Adjustment of biaxial strain in the (0001) plane to reach the required strain normal to the plane of Ti4AlN3 (P6_3/mmc)

Calculations with PET-MAD-S 1.6 in UPET were run to find the biaxial strain in the (0001) plane that brought the strain normal to the plane of Ti4AlN3 (P6_3/mmc) to -0.56 % within 0.10 %. Runs were restricted to -2, -1, +1 and +2 %.

A first calculation at -2 % returned 1.24 %. The last result was too high. The next setting, -1 %, was chosen on the side indicated by the fact that a crystal that is stretched in a plane usually gets thinner across it. It gave 0.62 %. By linear estimate from the two latest runs, the target lay near +0.9 %. The next run used +1 % and gave -0.62 %. That value lay within the tolerance, and the search was closed.

A complete log of the runs, in order of execution, follows.

| strain (%) | normal strain (%) |
|---|---|
| -2 | 1.24 |
| -1 | 0.62 |
| 1 | -0.62 |